### Screening crystals that contain zinc for a target longitudinal speed of sound

The goal is a longitudinal speed of sound of 4.743 km/s, with a tolerance of 0.060 km/s. We go through 11 crystals that contain zinc one at a time and calculate the longitudinal speed of sound with PET-OMAD-S in UPET 0.3.1.

Earlier calculations give the volume per atom of each candidate, as listed below.

| candidate | structure | volume per atom (Å³) |
|---|---|---|
| BaZn2Si2 | I4/mmm | 19.81 |
| MgZn2CdS4 | I-42m | 21.32 |
| Zn4CdS5 | I-4m2 | 20.23 |
| ZnCd2Te3 | I-4m2 | 32.09 |
| ZnBeS2 | I-42d | 16.48 |
| ZnGa4As4S | R3m | 22.08 |
| BaZnPdAs2 | C2/m | 21.56 |
| Mg2Zn2Te3Se | Fmm2 | 28.89 |
| Zn2CdSe3 | P3m1 | 24.22 |
| LiZn3 | P6_3/mmc | 13.49 |
| ZnCd3S4 | P-4m2 | 23.25 |

The search draws on earlier results for crystals that contain zinc, which show that a larger volume per atom mostly comes with a lower longitudinal speed of sound.

1. For the first candidate, MgZn2CdS4, the calculation yields a longitudinal speed of sound of 5.035 km/s.
2. Too high, so we turn to ZnCd3S4, whose volume per atom of 23.25 Å³ is larger. It gives 4.368 km/s.
3. We next calculate ZnGa4As4S, whose volume per atom of 22.08 Å³ lies nearest to the estimate of about 22.16 Å³ from a straight line through the last two results. It gives 4.728 km/s.

The search therefore ends with this crystal as the one sought.